The aim is to find the strain along [1-100] under uniaxial stress at which the volume per atom of Co4Si3Ge (R3) reaches 11.043 Å³ within 0.010 Å³. Each run uses MACE-MPA-0 in MACE. Only the settings -2, -1, 0, +1 and +2 % are available for calculation.

A first calculation at 0 % gives 11.134 Å³. The last result was too high. The relevant physical fact is that stretching a crystal usually gives it more volume. Accordingly, -2 % was chosen next. This run gave 11.041 Å³. This result matches the target of 11.043 Å³ within the tolerance. The search ends here, after two runs. An interpolation between the runs gives about -1.96 % for exactly 11.043 Å³.